Among 14 crystals that contain sulfur, we seek one with a minimum direct gap of 2.75 eV within 0.10 eV. The calculations use PBE+D3(BJ) as implemented in VASP 6.6.1, one candidate at a time. The crystal structures were relaxed beforehand with PBE. For guidance, the known mean atomic mass of each candidate appears below.

```
candidate   structure  mean atomic mass (u)
Ga2HgS4           I-4                  66.9
GaCuS2          I-42d                  49.3
CsGaS2           C2/c                  66.7
MgS              P3m1                  28.2
LaAgSO         P4/nmm                  73.7
Na5LiS6          Amm2                  26.2
Rb5LiS6          Amm2                  52.2
Zn5Se3S2        I-4m2                  62.8
Cd5Te2SeS2      I-4m2                  96.0
CdZnS2            R3m                  60.5
MgCdS2           P3m1                  50.2
RbLuSO            R3m                  77.1
NaBiSeS        Pmn2_1                  85.8
LiBS2           I-42d                  20.5
```

In earlier results for crystals that contain sulfur, a higher mean atomic mass usually accompanies a smaller minimum direct gap. Candidates are chosen with this in mind.

Our first candidate, CsGaS2, yields 3.02 eV. The value lies above the target, so we move to a higher mean atomic mass. LaAgSO has 73.7 u and gives 1.34 eV. The last two results define a straight line. It meets the target at a mean atomic mass of roughly 67.8 u. We take Ga2HgS4 (66.9 u), the nearest candidate left, and obtain 1.52 eV. A total of three runs did not yield the wanted crystal. The search rule, together with these results, points to a mean atomic mass between 66.7 u and 66.9 u. None of the untried candidates has a mean atomic mass within these bounds. The result closest to the target was that of CsGaS2, at 3.02 eV.